Below, the biaxial strain in the (100) plane is varied for AlInBiAs (Pmm2) until its volume per atom lies within 0.080 Å³ of 29.573 Å³. The calculations were done in VASP with PBEsol. Results can be looked up for the settings -3, -2, -1 and 0 %, but not for any intermediate setting.

We start at 0 %, which gives 29.808 Å³.

Given that the value is too high and that stretching a crystal usually gives it more volume, the appropriate next setting is −1 %. It yields 29.425 Å³. No setting reaches the target. The neighbouring settings −1 % and 0 % give results on either side of 29.573 Å³, but neither is within the tolerance. The closer one is −1 %, with 29.425 Å³. A straight line between the two results reaches 29.573 Å³ at about −0.6 %.